### Volume per atom of TiC (rock salt) as a function of share of Ti replaced by Hf

For TiC (rock salt), the share of Ti replaced by Hf is sought at which the volume per atom equals 11.178 Å³ within 0.100 Å³. All runs use PET-OMAD-S in UPET. The data cover the settings 0, 25, 50, 75 and 100 % and no others.

The first run, at 0 %, gives 9.891 Å³. Too low a value at the very first setting, which lies at one end of the range, leaves settings on one side only. Of these, 50 % is tried next and gives 11.177 Å³. That result meets the target of 11.178 Å³ within the tolerance, so no further runs are needed.